# Which of the crystals that contain lead has the wanted shear modulus?

This example searches among 10 crystals that contain lead. The goal is a shear modulus of 20.85 GPa, within 2.00 GPa. Each run calculates one candidate with PBE in the unnamed code.

The table lists the mean nearest-neighbour distance for each candidate. These values come from earlier calculations.

```
candidate            mean nearest-neighbour distance (Å)
SnPb3Se2S2 (Pmmm)                                   3.02
Ca4Mg3Ge4Pb (P-43m)                                 2.95
SrSn2PbO6 (Fm-3m)                                   2.23
CaZr2PbO6 (Cmmm)                                    2.20
GaPb2SbO6 (P4/mmm)                                  2.13
Si2Ge4SnPb (Cm)                                     2.50
SrSn2PbO6 (P4/mmm)                                  2.22
Ni3SnPbS2 (R-3m)                                    2.37
NbRuPb2O6 (P4/mmm)                                  2.15
BaNb2PbO6 (P4/mmm)                                  2.22
```

Among crystals that contain lead, a larger mean nearest-neighbour distance mostly goes with a lower shear modulus. This is known from earlier results, and it guides our choice. The search begins with BaNb2PbO6, which gives 63.24 GPa. This is too high. So we pick a crystal with a larger mean nearest-neighbour distance: Ca4Mg3Ge4Pb, with 2.95 Å. It gives 11.22 GPa. Too low. We move to a smaller mean nearest-neighbour distance and choose Si2Ge4SnPb (2.50 Å). This gives 34.00 GPa. After three runs, the search ends without a match for 20.85 GPa. The mean nearest-neighbour distance we need lies between 2.50 Å and 2.95 Å. This follows from the results and the rule that guided the search. No untried candidate lies in that window. The closest value we found was 11.22 GPa, for Ca4Mg3Ge4Pb.